The shortest interatomic distance of CdTe (zinc blende) depends on the isotropic strain, and PBEsol runs in the unnamed plane-wave code are used to find where it reaches 2.764 Å, within 0.006 Å. Only the settings -3, -2, -1.5, -1, 0, +0.5, +1, +1.5, +2 and +3 % are supported for runs.

The search starts at 0 %, where the result is 2.810 Å. The result is too high, and because stretching the lattice lengthens the bonds, the search moves to -2 %. This run gives 2.754 Å. A straight line through the last two runs reaches the target at about -1.64 %. The nearest available setting is -1.5 %, which gives 2.768 Å. The result matches the target 2.764 Å within the tolerance, so no further runs are needed.